Adjusting the strain along [001] under uniaxial stress to set the minimum direct gap of VCoSi (half-Heusler)

We sought the strain along [001] under uniaxial stress at which the minimum direct gap of VCoSi (half-Heusler) reaches 1.207 eV, within 0.010 eV, using r2SCAN calculations in GPAW. The crystal structures used in these calculations had previously been relaxed at the PBE level. Runs can be carried out only at 0, +1, +2 and +3 %, with no intermediate settings.

We began at 0 %, which yields 1.413 eV. With the first run placed at one end of the range of settings and its result too high, all remaining candidates lie on a single side. Among them, +2 % comes next, and it gives 1.271 eV.

The linear estimate based on the last two runs is about +2.9 %, and the closest setting that can be used, +3 %, gives 1.200 eV. The value is within the tolerance, which ends the search.